Using LDA in GPAW 26.7.0, calculate the density of 12 crystals of space group Cmmm one by one until one comes to 19.956 g/cm³ within 0.400 g/cm³. Candidates with their known mean atomic mass:

| candidate | mean atomic mass (u) |
|---|---|
| PdPt3 | 173 |
| VCrO4 | 28 |
| Ta3WC4 | 97 |
| Ti4Si3Ge | 44 |
| HfSi | 103 |
| HfV2W3 | 139 |
| Mg6ZnCdSe8 | 60 |
| ZrSi | 60 |
| InTl2I3 | 151 |
| NbV2W3 | 124 |
| CrW | 118 |
| ZrHfO4 | 56 |

Earlier results for crystals of space group Cmmm show that those with a higher mean atomic mass mostly have a higher density. Used this to choose the next candidate. Started with HfV2W3. Its density comes out at 15.290 g/cm³. Since the last result is too low, tried PdPt3 (a higher mean atomic mass, 173 u) and got 19.745 g/cm³. This crystal meets the target of 19.956 g/cm³. Search ended after two runs.